The target is a strain normal to the plane of 2.83 % (within 0.30 %) for CoPdSbAs (Pmm2). Calculations with r2SCAN in VASP locate the required biaxial strain in the (001) plane. We considered exclusively the values -2.4, -1.2, +1.2 and +2.4 %.

Initially, at +2.4 %, the value is −2.78 %.

Physical reasoning sets the next step: a crystal that is stretched in a plane usually gets thinner across it. As the value is too low, the search continues at +1.2 % and obtains −1.41 %.

A straight line through the last two runs reaches the target near −2.5 %. The nearest available setting, −2.4 %, gives 2.89 %.

Agreement with the target of 2.83 % is within the tolerance, which concludes the search after three runs.

The table below collects every run reported here, ordered as carried out.

```
strain (%)  normal strain (%)
2.4                     −2.78
1.2                     −1.41
−2.4                     2.89
```